Among 13 crystals that contain tungsten, I look for one with a mean nearest-neighbour distance of 2.15 Å, allowing 0.03 Å either way. Each candidate is calculated separately with SevenNet-0 in SevenNet.

The following list shows the mean atomic mass of all candidates, which is available before the search begins.

| candidate | mean atomic mass (u) |
|---|---|
| Co3W (Cu3Au type) | 90.2 |
| HfWO5 (Pm) | 63.2 |
| W5Ge3 (P6_3/mcm) | 142.1 |
| ZrHfWN3 (Imm2) | 82.6 |
| TaNbW2 (F-43m) | 160.4 |
| TiWN2 (P-6m2) | 64.9 |
| WSi2C3 (P3m1) | 46.0 |
| AlW3 (P2/m) | 144.6 |
| Hf2TiWC4 (C2/m) | 79.6 |
| Re2WMo5 (P-4m2) | 129.5 |
| W3MoSi7Ge (I4mm) | 76.4 |
| NbW2CN2 (P3m1) | 83.4 |
| Ir2W (Cmcm) | 189.4 |

Earlier results for crystals that contain tungsten show that those with a higher mean atomic mass mostly have a larger mean nearest-neighbour distance. I use this to guide my choice.

I start with W5Ge3, whose mean nearest-neighbour distance comes out as 2.59 Å. Since the value is too high, I choose a crystal with a lower mean atomic mass, namely Hf2TiWC4 at 79.6 u. Its result is 2.21 Å. Fitting a straight line through the two latest results, I estimate a mean atomic mass of about 69.7 u. No remaining crystal is closer than TiWN2, with 64.9 u, which gives 2.17 Å. This candidate is the one I wanted, found after three runs.